One candidate at a time, SevenNet-l3i5 calculations in SevenNet 0.13.0 are used to find which of 10 sulfur-doped crystals reaches a change in volume per atom of -0.8 %, to within 0.2 %.

Earlier calculations give the distance to the site's neighbours of all candidates. They are collected in the following table.

| candidate | crystal structure | defect | mean distance to neighbours (Å) |
|---|---|---|---|
| Y2CdSe4 | I4_1/amd | S-doped, cell of 28 atoms | 2.7251 |
| Ta5NbN3 | Cm | S-doped, cell of 27 atoms | 2.3504 |
| InN | wurtzite | S-doped, cell of 36 atoms | 2.4930 |
| B3PC6N2 | P1 | S-doped, cell of 48 atoms | 1.8166 |
| Ga3As2P | Cm | S-doped, cell of 24 atoms | 2.5117 |
| HfGe5N8 | Pm | S-doped, cell of 28 atoms | 2.2534 |
| Ca3SbN | Pm-3m | S-doped, cell of 35 atoms | 3.4439 |
| YAlAsP | Pmm2 | S-doped, cell of 32 atoms | 2.5835 |
| Sr2MgReO6 | Fm-3m | S-doped, cell of 40 atoms | 2.2618 |
| ZrHfO4 | Pc | S-doped, cell of 24 atoms | 2.4606 |

In earlier results for sulfur-doped crystals, the change in volume per atom is mostly smaller where the distance to the site's neighbours is larger. This was taken as a guide for the search among sulfur-doped crystals.

Starting with S-doped Ga3As2P, a change in volume per atom of -0.4 % is obtained. Too high. Next is S-doped YAlAsP, whose distance to the site's neighbours is larger (2.5835 Å). Result: -0.5 %. Above target, hence a candidate with a larger distance to the site's neighbours: S-doped Y2CdSe4 (distance to the site's neighbours 2.7251 Å) gives -0.8 %. This matches the target within the tolerance, and the search ends with this crystal.